Which of 13 crystals that contain strontium has an elastic constant C13 of 94.2 GPa, within 3.0 GPa? We calculate the elastic constant C13 with PBE in the unnamed plane-wave code, one candidate at a time.

The next table collects the formation energy for each candidate, as found in earlier calculations.

```json
[
  {"candidate": "SrSn2PbO6", "structure": "P4/mmm", "formation energy (eV/atom)": -1.7347},
  {"candidate": "BaSrSi4", "structure": "P-3m1", "formation energy (eV/atom)": -0.3652},
  {"candidate": "SrCeO3", "structure": "P3m1", "formation energy (eV/atom)": -3.0926},
  {"candidate": "Sr3BAsO3", "structure": "P6_3/mmc", "formation energy (eV/atom)": -2.3579},
  {"candidate": "SrTiO3", "structure": "I4/mcm", "formation energy (eV/atom)": -3.1406},
  {"candidate": "SrHfAl2O6", "structure": "P4/mmm", "formation energy (eV/atom)": -2.8735},
  {"candidate": "Sr6GaN5", "structure": "P6_3/mcm", "formation energy (eV/atom)": -0.5781},
  {"candidate": "Sr2ZrMnO6", "structure": "P4/mmm", "formation energy (eV/atom)": -2.7464},
  {"candidate": "BaSrPb2O6", "structure": "P4/mmm", "formation energy (eV/atom)": -1.6074},
  {"candidate": "SrCaGe2O6", "structure": "P4/mmm", "formation energy (eV/atom)": -2.1490},
  {"candidate": "Sr3LiTaO6", "structure": "R-3c", "formation energy (eV/atom)": -2.8242},
  {"candidate": "Sr3GaN3", "structure": "P6_3/m", "formation energy (eV/atom)": -0.6211},
  {"candidate": "SrCaTa2O6", "structure": "P4/mmm", "formation energy (eV/atom)": -2.7990}
]
```

For crystals that contain strontium, earlier results link a higher formation energy to a lower elastic constant C13 in most cases. We let this steer the search.

1. We start with Sr3BAsO3, whose elastic constant C13 comes out at 26.4 GPa.
2. We need a higher value, so we choose SrTiO3, with a lower formation energy of -3.1406 eV/atom. Its result is 109.8 GPa.
3. We fit a straight line to the last two results and read off a formation energy of about -2.9942 eV/atom. Next is SrCeO3, whose formation energy of -3.0926 eV/atom is closest. It gives 62.1 GPa.

The three runs do not produce a match. We expect the wanted crystal to have a formation energy between -3.1406 eV/atom and -3.0926 eV/atom, based on the results so far and the guiding rule, yet no untried candidate falls between these values. The closest result remains 109.8 GPa, for SrTiO3.